How the mean nearest-neighbour distance of TiPtTe4 (P2/m) depends on pressure

For TiPtTe4 (P2/m), I searched for the pressure that gives a mean nearest-neighbour distance of 2.696 Å, within 0.002 Å. The runs used r2SCAN+D3(BJ) in VASP 6.6.1. I can only run it at 0, 2, 4 and 6 GPa.

At 0 GPa, the first result is 2.719 Å. Right now the value is too high. Since pressure usually brings the atoms closer together, I moved to 2 GPa. The value there is 2.708 Å. The linear estimate from the last two runs is about 4.2 GPa. I used 4 GPa, the closest setting, and got 2.697 Å. That is within the tolerance, so the search stops here.

I have put every run in the table below, in order.

| pressure (GPa) | mean nearest-neighbour distance (Å) |
|---|---|
| 0 | 2.719 |
| 2 | 2.708 |
| 4 | 2.697 |